Screening crystals of space group Cm for a given formation energy

This section describes a search among 10 crystals of space group Cm for a formation energy of −2.85 eV/atom, within a tolerance of 0.10 eV/atom. Each candidate was calculated in turn with SevenNet-l3i5+D3(BJ) as implemented in SevenNet 0.13.0.

For all candidates, the mean atomic mass is already known. The values are given in the following table.

```
candidate    mean atomic mass (u)
HfSn2Se4S2                     88
Y2SiGeO7                       36
Y2AlGaO6                       37
ScAlO3                         24
AlIn3Sb4                      107
Al3Ga5As4P4                    53
In6Te5S                       113
Zn3CdHg2S6                     75
Ta3Nb3Br16                     95
Zr2Se3S                        75
```

Among crystals of space group Cm, a higher mean atomic mass mostly goes with a higher formation energy, according to earlier results. This guides which candidate to try next.

The search begins with Zr2Se3S. Its formation energy is −1.39 eV/atom. This is too high, so the next candidate should have a lower mean atomic mass. We chose Y2AlGaO6, with a mean atomic mass of 37 u, which gives −2.91 eV/atom. This crystal therefore meets the requirement, and no further candidates need to be calculated.